## Searching crystals of space group F-43m for a target formation energy

The target is a formation energy of -1.37 eV/atom, within 0.10 eV/atom. There are 16 crystals of space group F-43m to choose from. Candidates are calculated one by one, using MACE-MPA-0 in MACE 0.3.16. For each candidate, the mean nearest-neighbour distance has already been calculated. The values are collected below.

```
candidate   mean nearest-neighbour distance (Å)
AlNiCuRu                                   2.53
Ni2AgSn                                    2.69
Zn4TeO7                                    1.96
MnNiPtGe                                   2.63
LaTiAlSnO6                                 2.09
ZnCrFeCo                                   2.54
SrCaScTcO6                                 2.14
InAu4Sb                                    2.99
K2MgZrO4                                   2.39
CaNdMg4                                    3.26
MnCoNiGe                                   2.50
CsRbPtCl6                                  2.66
MnGaAgPt                                   2.73
LuZnAlPd                                   2.84
GaAlP2                                     2.38
Al4FeHgS8                                  2.40
```

Among crystals of space group F-43m, a larger mean nearest-neighbour distance mostly goes with a higher formation energy. Earlier results show this. We use it to pick the next candidate. The search begins with InAu4Sb. The formation energy is -0.01 eV/atom. That is too high. So the next crystal should have a smaller mean nearest-neighbour distance. The choice is ZnCrFeCo, with a mean nearest-neighbour distance of 2.54 Å. It gives 0.23 eV/atom. The result for ZnCrFeCo moved away from the target. This goes against the rule of thumb. So the mean nearest-neighbour distance is not all that counts. The search goes on. Since the value is above the target, Zn4TeO7 is chosen for its smaller mean nearest-neighbour distance of 1.96 Å. Its result is -1.36 eV/atom. This crystal meets the target of -1.37 eV/atom. The search is complete.